# Search among crystals that contain aluminium for a target maximum atomic spin moment

Among 10 crystals that contain aluminium, a crystal with a maximum atomic spin moment of 3.93 μB, within 0.20 μB, is sought. Each maximum atomic spin moment comes from a PBE+U calculation in VASP, done one candidate after another. For the candidates, earlier calculations provide the volume per atom listed here.

| candidate | volume per atom (Å³) |
|---|---|
| Gd3Al2Pt4Ge2 (Cmcm) | 20.4 |
| AlFeAgF6 (P4_2nm) | 13.2 |
| Al6Co2B4O17 (Cm) | 11.4 |
| Mn4Al6WO16 (I-4) | 14.3 |
| SrMn2Al2O7 (C2/c) | 14.6 |
| GdAl9Co2 (P6/mmm) | 17.1 |
| Y2Al2Co2O9 (Pbam) | 12.3 |
| EuAl2Se4 (Cccm) | 27.3 |
| Gd3Al2Ni6 (Im-3m) | 16.4 |
| KVAl10O17 (Cm) | 11.2 |

The choice is guided by earlier results for crystals that contain aluminium: those with a larger volume per atom mostly have a larger maximum atomic spin moment. Starting with KVAl10O17, the maximum atomic spin moment comes out as 1.89 μB. Gd3Al2Ni6 follows, as its volume per atom of 16.4 Å³ is larger and the last result was too low. The result is 6.97 μB. Using a straight line through the last two results, the target volume per atom is about 13.3 Å³. Among the remaining candidates AlFeAgF6 is closest, at 13.2 Å³, and yields 3.80 μB. Here the result falls within the tolerance, identifying this crystal as the one looked for.